## Searching sheets that contain niobium for a target density of states near the Fermi level

Among 17 sheets that contain niobium, one with a density of states near the Fermi level of 0.33 states/eV per atom, within 0.02 states/eV per atom, was searched for by calculating candidates one by one with PBE+D3(BJ) in the unnamed plane-wave code. For each candidate, the table below lists the mean nearest-neighbour distance from earlier calculations.

| candidate | form | mean nearest-neighbour distance (Å) |
|---|---|---|
| NbCoTe2 | 2 layers | 2.535 |
| NbW2Se2S4 | 2 layers | 2.444 |
| Nb2TeS3 | 3 layers | 2.513 |
| NbSbS4 | single layer | 2.496 |
| NbWTe4 | single layer | 2.743 |
| NbWMo2S8 | 2 layers | 2.405 |
| NbWSe2S2 | 2 layers | 2.463 |
| NbVSnS6 | 2 layers | 2.425 |
| NbWSeS3 | 2 layers | 2.440 |
| NbMoS4 | 3 layers | 2.418 |
| NbWSe4 | single layer | 2.551 |
| NbW2Se3S3 | 2 layers | 2.454 |
| NbSnS4 | single layer | 2.500 |
| ScNb2InSe4S4 | single layer | 2.505 |
| NbSeS | single layer | 2.513 |
| NbSnSe2S2 | single layer | 2.526 |
| NbSe2 | 2 layers | 2.597 |

Guided by earlier results for sheets that contain niobium, candidates were chosen on the basis that a larger mean nearest-neighbour distance mostly goes with a higher density of states near the Fermi level among them. With NbWSe4 as the first candidate, the density of states near the Fermi level is 0.59 states/eV per atom. With the value above the target, we turned to NbW2Se3S3, whose mean nearest-neighbour distance is smaller at 2.454 Å, giving 0.41 states/eV per atom. From the last two results, a straight line meets the target at a mean nearest-neighbour distance of roughly 2.411 Å. Among those left, NbWMo2S8 is nearest with 2.405 Å, and its result is 0.32 states/eV per atom. Since its value matches the target of 0.33 states/eV per atom within the tolerance, this crystal is the one that was looked for.